At which strain along [001] under uniaxial stress does the minimum direct gap of Ga2InN3 (I-4m2) reach 1.361 eV, within 0.007 eV? Calculations with G0W0@PBE in VASP are used to find out. The structures used here had been relaxed beforehand with a different method, PBEsol. Runs can be done only at -2, -1, 0, +1 and +2 %, and at no other settings.

Run one is at 0 % and comes out at 1.449 eV. This is too high, and the right direction is not yet known. At −2 %, the second run gives 1.500 eV.

That step went the wrong way. At +1 %, on the other side, the result is 1.409 eV. A straight line through the last two runs reaches the target at about +2.6 %. The nearest available setting is +2 %, which gives 1.364 eV. That falls within tolerance, which finishes the search in four runs.